**Ta3VS10 (Pmm2): the pressure that gives the wanted change in volume per atom**

Calculations with PBE in VASP 6.6.1 are used to find the pressure at which Ta3VS10 (Pmm2) has a change in volume per atom of -1.3 %, to within 0.2 %. Calculations are available for 1, 2, 3 and 4 GPa only.

A first run at 4 GPa gives -4.4 %. The first run was made at the extreme setting and gave a value that is too low, so only settings on one side remain. The next run, at 3 GPa, gives -3.4 %. A linear estimate from the last two runs places the target at about 0.9 GPa, so the nearest available setting, 1 GPa, is used. It gives -1.2 %. This is within the tolerance, and the search is ended.